The question here is at which biaxial strain in the (0001) plane the volume per atom of WMoN2 (P6_3/mmc) reaches 9.65 Å³, within 0.02 Å³. I answered it with PBEsol calculations in Quantum ESPRESSO. The calculations can only be done at -1.6, -0.8, 0, +0.8 and +1.6 %.

A first run is made at 0 %. It gives 9.89 Å³. So far the result is too high. Since stretching a crystal usually gives it more volume, the next setting should be -0.8 %. The run with -0.8 % gives 9.77 Å³.

A straight line through the last two runs reaches the target at about -1.60 %. The nearest available setting is -1.6 %. It gives 9.66 Å³. This result is within the tolerance of the target. The search ends here.